This brief records a search among 13 crystals that contain magnesium for a volume per atom of 11.431 Å³ (tolerance 0.700 Å³). Each candidate is calculated in turn with VASP at the PBEsol level.

For all candidates, the mean atomic mass is available in advance, as follows.

| candidate | mean atomic mass (u) |
|---|---|
| Mg3SnO4 (Cm) | 32 |
| MgZn7O8 (C2/m) | 38 |
| Mg2Cd2SiGeO8 (Imm2) | 36 |
| Mg2CdO3 (C2/m) | 35 |
| Ca2Mg4Bi3P (P3m1) | 84 |
| MgZrN2 (Ima2) | 36 |
| MgCdSn2O6 (Pmn2_1) | 47 |
| Mg4SnTe4Se (R3m) | 81 |
| Mg3NF3 (Pm-3m) | 21 |
| MgV2O6 (Amm2) | 25 |
| MgGaSe2I (P2/m) | 76 |
| MgZnCd2Se4 (Amm2) | 79 |
| MgCrO3 (cubic perovskite) | 25 |

The selection is guided by a trend seen in earlier results for crystals that contain magnesium: those with a higher mean atomic mass tend to have a larger volume per atom.

The first candidate is MgZn7O8, with a volume per atom of 9.709 Å³. The result is too low, so a crystal with a higher mean atomic mass is taken next: MgCdSn2O6, with a mean atomic mass of 47 u. It gives 11.622 Å³. This candidate satisfies the target within the tolerance, which completes the search after two runs.